**Finding the biaxial strain in the (0001) plane at which HfTi4C2N3 (R3m) reaches a given volume per atom**

In this exercise we look for the biaxial strain in the (0001) plane at which HfTi4C2N3 (R3m) has a volume per atom of 10.10 Å³, within 0.02 Å³. The calculations are done with r2SCAN in VASP. The setting cannot be varied freely here, because results can be obtained at -1, -0.5, 0, +0.5 and +1 % and at no other values.

The first run, at -0.5 %, gives 10.16 Å³. At this stage the value is too high. It is known that stretching a crystal usually gives it more volume, and so the setting -1 % should bring the value closer to the target. The run gives 10.09 Å³.

The result lies within the tolerance, and the search for 10.10 Å³ is complete after two runs. To hit 10.10 Å³ exactly, interpolation between the runs suggests a setting of about -0.929 %.